For Ga2SbAs (R3m), the pressure giving a lattice parameter a of 4.135 Å within 0.006 Å is sought through PBEsol calculations in VASP 6.6.1. Within this study, simulations are restricted to 0, 1.5, 3, 4.5 and 6 GPa.

At 0 GPa, the initial calculation yields 4.168 Å. Because pressure usually shortens the lattice parameters, a result that is too high points to 3 GPa as the next setting. This run gives 4.103 Å. Following a straight line through the latest pair of runs points to roughly 1.5 GPa. The calculation at 1.5 GPa returns 4.134 Å. Agreement with the target of 4.135 Å is within the tolerance, which concludes the search after three runs.